Calculations with PBE+D3(BJ) in GPAW were used to determine the biaxial strain in the (0001) plane at which SnSe2 (CdI2 type) attains a minimum direct gap of 0.618 eV, within 0.040 eV. Within this study, runs can be made at -1, 0, +1 and +2 % and at no other setting.

We started at -1 %, which gives 1.087 eV. +1 % was tried next, because the first run, made at the end of the range of settings, gave a value that was too high and left candidates on one side only. It gave 0.593 eV. The result agrees with the target of 0.618 eV within the tolerance, so the search stopped here. Between the runs, interpolation places 0.618 eV at about +0.90 %.